At which shear strain ε_xy does the energy above the undeformed crystal of TiC (rock salt) reach 4.8 meV/atom, within 0.5 meV/atom? We answer this with r2SCAN calculations in the unnamed code. The accessible settings are restricted to +0.29, +0.57, +0.86, +1.14, +1.43, +1.71 and +2 %.

The search begins at +0.57 %, with a result of 0.8 meV/atom.

+1.14 % is chosen next because the value is too low and the energy rises as the crystal is deformed further. This run gives 3.1 meV/atom.

The last step went in the right direction but not far enough, so +1.43 % is next. It gives 4.9 meV/atom.

With 4.9 meV/atom at +1.43 %, the target is reached. In total, three runs were needed.

The complete sequence of runs is given in the table below.

```
strain (%),energy above the undeformed crystal (meV/atom)
0.57,0.8
1.14,3.1
1.43,4.9
```